**Selection of crystals of space group Amm2 that contain tin by longitudinal speed of sound**

Among 10 crystals of space group Amm2 that contain tin, one is sought whose longitudinal speed of sound equals 4.3 km/s to within 0.1 km/s. Candidates are calculated in turn with PET-OMat-S, using UPET. The mean nearest-neighbour distance of each candidate, known from earlier calculations, is listed in the table below.

| candidate | mean nearest-neighbour distance (Å) |
|---|---|
| Si5GeSnC | 2.214 |
| Si5GeSn2 | 2.441 |
| Co2CuAg3Sn2 | 2.676 |
| Si5Sn3 | 2.488 |
| Co3Cu3Sn2 | 2.574 |
| GaCu4Ag2Sn | 2.624 |
| Si5Ge2Sn | 2.423 |
| La2Zn6Ge2Sn | 2.700 |
| NiCu5Sn2 | 2.606 |
| GaCuAg5Sn | 2.878 |

The choice follows a trend seen in earlier results for crystals of space group Amm2 that contain tin, in which a larger mean nearest-neighbour distance mostly goes with a lower longitudinal speed of sound.

For Si5Sn3, the first candidate, the calculation yields 5.1 km/s.

A larger mean nearest-neighbour distance is called for, as the last value was too high. For GaCu4Ag2Sn, with a mean nearest-neighbour distance of 2.624 Å, the calculation gives 3.9 km/s.

On a linear estimate from the two most recent results, the target corresponds to a mean nearest-neighbour distance near 2.579 Å. The closest remaining candidate is Co3Cu3Sn2, at 2.574 Å. Its result is 4.7 km/s.

According to a linear estimate, a mean nearest-neighbour distance of approximately 2.599 Å should meet the target. The nearest of the remaining crystals is NiCu5Sn2, whose mean nearest-neighbour distance is 2.606 Å, and the calculation gives 4.3 km/s.

The target is reached by NiCu5Sn2, with 4.3 km/s. A total of four runs was needed.